**Screening crystals of four elements for a target maximum zone-centre phonon frequency without LO shift**

Among 14 crystals of four elements, one with a maximum zone-centre phonon frequency without LO shift of 697.6 cm⁻¹, within 20.0 cm⁻¹, was sought. Candidates were calculated one after another with PET-OMAD-S, using UPET.

Below, each candidate is listed with its volume per atom, taken from earlier calculations.

```json
[
  {"candidate": "ZrHf2TaN4 (R-3m)", "volume per atom (Å³)": 11.2},
  {"candidate": "Nb2V2WC5 (R-3m)", "volume per atom (Å³)": 10.0},
  {"candidate": "GaInSbN (P3m1)", "volume per atom (Å³)": 21.4},
  {"candidate": "CsAg2SbTe4 (I-42m)", "volume per atom (Å³)": 35.6},
  {"candidate": "ZrTaWSi6 (P2)", "volume per atom (Å³)": 14.5},
  {"candidate": "NbSbAs2I2 (Imm2)", "volume per atom (Å³)": 30.0},
  {"candidate": "Hf2TiNb2N5 (I4mm)", "volume per atom (Å³)": 10.7},
  {"candidate": "Mg6Cd2SeS7 (Cm)", "volume per atom (Å³)": 23.5},
  {"candidate": "ZrTa4WC6 (P3m1)", "volume per atom (Å³)": 11.1},
  {"candidate": "GaIn3Te3Se (Cm)", "volume per atom (Å³)": 26.8},
  {"candidate": "TiTaCuRu (F-43m)", "volume per atom (Å³)": 14.7},
  {"candidate": "Ta2W3Si5Ge5 (Cm)", "volume per atom (Å³)": 14.5},
  {"candidate": "RbAg2SbTe4 (I-42m)", "volume per atom (Å³)": 34.5},
  {"candidate": "Hf2TiNbN4 (Pmn2_1)", "volume per atom (Å³)": 10.6}
]
```

Among crystals of four elements, a larger volume per atom had mostly gone with a lower maximum zone-centre phonon frequency without LO shift in earlier results. The choice was guided by this.

1. First, NbSbAs2I2 was taken, giving a maximum zone-centre phonon frequency without LO shift of 258.4 cm⁻¹.
2. The result was too low, so a crystal with a smaller volume per atom was taken next: Hf2TiNbN4, whose volume per atom is 10.6 Å³. It gave 663.2 cm⁻¹.
3. Since the value fell short of the target, the next candidate was Nb2V2WC5, with a smaller volume per atom of 10.0 Å³. Its result was 694.3 cm⁻¹.

As this crystal met the target of 697.6 cm⁻¹, it was taken as the result of the search.